A screen of films that contain iodine by electron affinity

Which of 11 films that contain iodine has an electron affinity of 3.441 eV, within 0.100 eV? The electron affinity was calculated for one candidate at a time with r2SCAN in GPAW. For each candidate, the band gap has already been calculated. These values are collected below.

```json
[
  {"candidate": "Rb2ICl(110)", "crystal structure": "P4/mmm", "film": "14.6 Å", "band gap (eV)": 4.2},
  {"candidate": "Cs2PdI6(100)", "crystal structure": "I4/mmm", "film": "8.9 Å", "band gap (eV)": 1.0},
  {"candidate": "RbKIBr(110)", "crystal structure": "P4/mmm", "film": "6.9 Å", "band gap (eV)": 4.8},
  {"candidate": "CsRb2I3(001)", "crystal structure": "–", "film": "12 Å, Rb at the surface", "band gap (eV)": 4.3},
  {"candidate": "Au4IN(100)", "crystal structure": "I-4m2", "film": "7.2 Å", "band gap (eV)": 1.0},
  {"candidate": "Cd2PI(11-20)", "crystal structure": "P3m1", "film": "6.5 Å", "band gap (eV)": 1.8},
  {"candidate": "BiSeI(010)", "crystal structure": "Pnma", "film": "6.3 Å", "band gap (eV)": 1.6},
  {"candidate": "LiI(110)", "crystal structure": "rock salt", "film": "8.5 Å", "band gap (eV)": 4.4},
  {"candidate": "Cu2HgI4(101)", "crystal structure": "I-42m", "film": "5.4 Å", "band gap (eV)": 1.6},
  {"candidate": "CsTlICl(110)", "crystal structure": "P4mm", "film": "13.7 Å", "band gap (eV)": 3.4},
  {"candidate": "CsK2I3(001)", "crystal structure": "–", "film": "12 Å, K at the surface", "band gap (eV)": 4.2}
]
```

Among films that contain iodine, a larger band gap has in earlier results mostly gone together with a smaller electron affinity, and the search makes use of this.

A first calculation on Rb2ICl(110) yields 1.173 eV. The next candidate is BiSeI(010), selected for its smaller band gap of 1.6 eV, since the previous value was too low. Its result is 4.125 eV. The last two results define a straight line. It reaches the target at a band gap of about 2.2 eV. Among those left, Cd2PI(11-20) is closest, at 1.8 eV, and gives 3.698 eV. The value lies above the target. CsTlICl(110), whose band gap is larger at 3.4 eV, is therefore calculated next and gives 1.761 eV. With four runs completed, the search is closed without a result. The wanted crystal is expected to have a band gap somewhere between 1.8 eV and 3.4 eV, according to the results and the rule followed throughout, and no untried candidate meets this condition. The closest value was 3.698 eV, found for Cd2PI(11-20).